### How the biaxial strain in the (0001) plane sets the minimum direct gap of GaCuO2 (R-3m)

Suppose we need the minimum direct gap of GaCuO2 (R-3m) to be 3.755 eV, to within 0.008 eV. At which biaxial strain in the (0001) plane does that happen? Calculations with HSE06 in VASP can tell us. As a preparation step, all crystal structures were relaxed with PBEsol. For this question, the allowed settings are -1, 0, +1 and +2 %. A run at any other setting is not possible.

Our first try is at 0 %, and it gives 3.811 eV.

Too high so far. One run is not enough to tell the direction, so the next calculation is at +1 %, giving 3.755 eV. This result is close enough to the target of 3.755 eV, and the search stops here after two runs.